The question was which thickness of a film with (10-10) faces brings the electron affinity of KAgBr2 (P-3m1) to 3.060 eV, give or take 0.020 eV. I answered it with r2SCAN runs in VASP. We can only run it at 3.7, 7.3, 11 and 14.7 Å.

The starting point was 3.7 Å, which gave 2.700 eV. My first run was at an end of the range. The value came out too low. That leaves settings on one side only, so I moved to 11 Å. It gives 2.975 eV. The value moved the right way but didn't get there. So I pushed on to 14.7 Å, which gave 3.053 eV. This lies within the tolerance of the target. The search took three runs.